The target is a Fermi velocity of 6.198 ×10⁵ m/s ± 0.009 ×10⁵ m/s for SrPtSb (P-6m2). The required biaxial strain in the (0001) plane is found from WC runs in Elk. The underlying crystal structures were obtained by relaxation with PBEsol. The accessible settings are restricted to -0.75, 0, +0.75 and +1.5 %.

We begin at -0.75 % and obtain 6.247 ×10⁵ m/s. The opening run at an extreme setting came out too high, which leaves settings on one side only. At 0 %, the value is 6.218 ×10⁵ m/s. A linear estimate from the last two runs points to about +0.52 %. We run the nearest setting, +0.75 %, and obtain 6.172 ×10⁵ m/s. The search ends without a match. The target of 6.198 ×10⁵ m/s falls between the results for 0 % and +0.75 %, adjacent settings, yet neither is within tolerance. The nearest is 0 % (6.218 ×10⁵ m/s). Interpolating linearly, the target would be reached at about +0.33 %.